## Locating a chosen density among crystals that contain nickel

The search concerns 10 crystals that contain nickel, and the goal is a density of 6.680 g/cm³, within 0.300 g/cm³. With PBEsol in VASP 6.6.1, the candidates are calculated one at a time.

For every candidate the mean atomic mass is known in advance. The values are given below.

\begin{tabular}{lr}
\hline
candidate & mean atomic mass (u) \\
\hline
Ni2TeS (Cm) & 69.3 \\
CsNiCl3 (P6\_3/mmc) & 59.6 \\
SrNiO2 (Cmcm) & 44.6 \\
Fe3Ni5Pt4 (Pmmm) & 103.4 \\
Zn2NiAuGe2 (R3m) & 88.6 \\
Al4CoNi2Ru (Pmmm) & 48.2 \\
MgNi2Te3 (P6\_322) & 87.4 \\
NiRu (Pmm2) & 79.9 \\
CaCoNiSi2 (I-4m2) & 42.8 \\
Fe3CoNi4B4 (Amm2) & 42.0 \\
\hline
\end{tabular}

Within crystals that contain nickel, earlier results show the density mostly rising as the mean atomic mass does, so that a higher mean atomic mass points to a higher density. This guides the selection. For CaCoNiSi2, the first candidate, the calculation gives 4.836 g/cm³. Since the value falls short of the target, the search moves to CsNiCl3, whose mean atomic mass of 59.6 u is higher. Its result is 3.888 g/cm³. Against expectation, the calculation for CsNiCl3 leads away from the target. Since the mean atomic mass does not account for everything, more candidates have to be tried. Being too low, the value points to a higher mean atomic mass. Accordingly, MgNi2Te3 (87.4 u) is calculated next, giving 7.208 g/cm³. The linear estimate from the last two results is a mean atomic mass of about 83.0 u. Closest to this among those left is NiRu at 79.9 u, giving 11.114 g/cm³. Contrary to the rule of thumb, NiRu lies further from the target than the previous candidate. The mean atomic mass alone does not decide the outcome, and the search goes on. With the last value too high, Ni2TeS is taken next, as its mean atomic mass (69.3 u) is lower. The calculation yields 6.696 g/cm³. This crystal is the one sought, and the search ends after five runs.